# Finding the share of Ge replaced by Zr that sets the lattice parameter b of Si3Ge3N8 (Pm)

Calculations with PBEsol in GPAW 26.7.0 are used to locate the share of Ge replaced by Zr at which the lattice parameter b of Si3Ge3N8 (Pm) equals 3.088 Å to within 0.007 Å. Runs are available only at 0, 33.3, 66.7 and 100 %.

The search starts at 33.3 %, where the value is 3.047 Å.

Since the result lies below the target and the direction of change is not yet known, a second run follows at 0 %: 3.006 Å.

A straight line through the last two runs reaches the target at about 67 %. The nearest available setting, 66.7 %, gives 3.089 Å.

The result matches the target of 3.088 Å within the tolerance, so the search stops after three runs.